Finding a chosen longitudinal speed of sound in one of the crystals of space group Cm

Which of 11 crystals of space group Cm has a longitudinal speed of sound of 4.32 km/s, within 0.08 km/s? The longitudinal speed of sound is calculated for one candidate at a time, with PET-MAD-S 1.6 in UPET. Each candidate's mean atomic mass is known in advance:

```
candidate,mean atomic mass (u)
Al3GaIn2P6,47.2
Al3Ga3SbAs3P2,58.2
Al2In4As5N,75.2
W2MoSi3Ge3,85.1
TiCu4GeS6,47.3
Si7Sn5,65.8
AlGaIn4As6,83.8
AlGaIn2P4,56.3
Si5Pb3,95.3
Zr2Hf2SeS7,70.2
Al2Ga3InP6,47.0
```

The search relies on earlier results for crystals of space group Cm. In these, the longitudinal speed of sound is mostly lower where the mean atomic mass is higher. First: Si7Sn5. Result: 5.08 km/s. Too high. So the next pick has a higher mean atomic mass. AlGaIn4As6, with 83.8 u, gives 4.33 km/s. This crystal fits. The search is complete after two runs.